# Which crystal to pick among films with (11-20) faces for a target electron affinity

We looked for a crystal among 14 films with (11-20) faces whose electron affinity is 1.33 eV, within 0.10 eV, calculating one candidate at a time using AM05 in SIESTA 5.4.2. Earlier calculations give the following values of band gap for the candidates.

| candidate | crystal structure | film | band gap (eV) |
|---|---|---|---|
| NaBiSeS(11-20) | R3m | 4.1 Å | 2.15 |
| Hg2TeS(11-20) | R3m | 6.6 Å | 1.19 |
| Cd2Si2AsP3(11-20) | – | 8 Å, As at the surface | 0.48 |
| ZnHgS2(11-20) | R3m | 4.0 Å | 2.32 |
| ZnCd2SeS2(11-20) | P3m1 | 8.3 Å | 1.98 |
| TiHgN2(11-20) | P3m1 | 6.9 Å | 1.64 |
| AlN(11-20) | wurtzite | 7.8 Å | 2.89 |
| KYS2(11-20) | R-3m | 6.1 Å | 1.70 |
| LiTaO3(11-20) | R-3 | 5.3 Å | 4.02 |
| GaIn2Sb3(11-20) | P3m1 | 9.0 Å | 0.77 |
| LaLuO3(11-20) | P3m1 | 3.7 Å | 3.35 |
| Zn3Cd2S5(11-20) | R3m | 5.9 Å | 2.53 |
| CsClO3(11-20) | R3m | 12.7 Å | 4.91 |
| AlP(11-20) | wurtzite | 7.7 Å | 1.80 |

For films with (11-20) faces, previous calculations suggest a simple rule: where the band gap is larger, the electron affinity is mostly smaller. The next candidate is picked accordingly.

The first candidate is ZnHgS2(11-20), whose electron affinity comes out at 3.41 eV. Since the value is too high, the next candidate should have a larger band gap. That is CsClO3(11-20), at 4.91 eV, and it yields 1.27 eV. This crystal is the one we were looking for, so the search stops here.